## How the strain along [010] under uniaxial stress was adjusted to set the mean nearest-neighbour distance of CoNi3Si8 (Cmmm)

We searched for the strain along [010] under uniaxial stress at which CoNi3Si8 (Cmmm) had a mean nearest-neighbour distance of 2.304 Å, allowing a deviation of 0.001 Å. All runs used PET-MAD-S 1.6 in UPET 0.3.1. We could only run calculations at 0, +1.5, +3 and +4.5 %, so we limited the search to these settings.

We started at 0 % and got 2.300 Å.

At this point the value was too low. We knew that stretching a crystal usually moves its atoms apart, so we chose +1.5 % as the next setting, on the side that this pointed to. It gave 2.305 Å.

That result fell within the tolerance of the target, and we ended the search after two runs.